Calculations with MS2 (GPAW) are used to find the biaxial strain in the (111) plane that brings the mean nearest-neighbour distance of ZnS (zinc blende) to 2.3377 Å, within 0.0006 Å. Calculations are available only at the following settings: -1, -0.5, 0, +0.5 and +1 %.

The search starts at 0 %, giving 2.3341 Å. It is known that stretching a crystal usually moves its atoms apart. As the value so far is too low, the search moves to +0.5 %, which gives 2.3359 Å. A linear fit to the two most recent results places the target near +1.00 %. At +1 %, the nearest setting available, the result is 2.3375 Å. This agrees with the target within the tolerance. The search ends after three runs.